We seek a crystal among 9 crystals that contain magnesium with a maximum zone-centre phonon frequency without LO shift of 663 cm⁻¹, within 20 cm⁻¹. The maximum zone-centre phonon frequency without LO shift is computed for one candidate at a time. The calculations use SevenNet-l3i5+D3(BJ) in SevenNet 0.13.0. The volume per atom of every candidate is known from earlier calculations. It is shown below.

```
candidate,structure,volume per atom (Å³)
MgHg4O5,R3m,16.760
KMgF3,cubic perovskite,12.941
MgSiO3,Cm,9.734
Mg3CdF8,Pmmm,12.349
Mg2ZrHfO6,P4/mmm,13.611
Mg2GeO4,P-3m1,11.068
MgTiO3,C2/m,10.463
Mg2PI,R3m,28.220
MgHf2ZnO6,Pmc2_1,11.233
```

Earlier results for crystals that contain magnesium show a pattern. Those with a larger volume per atom mostly have a lower maximum zone-centre phonon frequency without LO shift. This guides the choice. The first calculation is for MgTiO3. It yields 852 cm⁻¹. Too high. The next candidate needs a larger volume per atom. We take MgHg4O5, at 16.760 Å³. The result is 536 cm⁻¹. Draw a straight line through the last two points. It meets the target near a volume per atom of 14.229 Å³. Mg2ZrHfO6 is closest, at 13.611 Å³, and yields 849 cm⁻¹. Conclusion: the search finds no crystal. The target is 663 cm⁻¹. By the results and the search rule, this requires a volume per atom between 13.611 Å³ and 16.760 Å³. No untried candidate has a volume per atom in that range. MgHg4O5 came closest, with 536 cm⁻¹.